Using VASP with rSCAN, we calculate the effective hole mass of 8 crystals that contain cadmium one by one until one comes to 0.16 mₑ, within 0.02 mₑ. Before these calculations, all structures were relaxed with a different method, PBE.

For each candidate, the minimum direct gap is known from earlier calculations and is shown below.

| candidate | minimum direct gap (eV) |
|---|---|
| Cd7SeS6 (R3m) | 1.07 |
| MgCd4O5 (R3m) | 0.32 |
| Mg2Zn3CdO6 (P3m1) | 1.72 |
| CdPbSe2 (Pmn2_1) | 1.59 |
| CdPbSeS (Cm) | 1.84 |
| ZnCdSeS (Cm) | 1.45 |
| MgCdSeS (P3m1) | 1.75 |
| Cd4HgTe3S2 (Cm) | 0.46 |

For crystals that contain cadmium, earlier results link a larger minimum direct gap to a larger effective hole mass in most cases. Candidates are picked with this in mind. Starting with MgCdSeS, we obtain 0.48 mₑ. To bring the value down, the next candidate has a smaller minimum direct gap. This is Cd7SeS6 at 1.07 eV, giving 0.45 mₑ. Since the value is above the target, we turn to Cd4HgTe3S2, with a smaller minimum direct gap of 0.46 eV. It returns 0.16 mₑ. With this, the crystal that was looked for is found.